The question for SiGe15 (Pm) is at which pressure its lattice parameter c reaches 12.96 Å, within 0.01 Å. We are answering it with PBEsol calculations in GPAW. The available settings are 0, 1, 2 and 3 GPa, and nothing in between can be run.

Starting from 2 GPa, we get 13.01 Å. So far the result is too high. Since pressure usually shortens the lattice parameters, we moved to 3 GPa next, and that gave 12.96 Å. This meets the target of 12.96 Å within the tolerance, and the search is finished.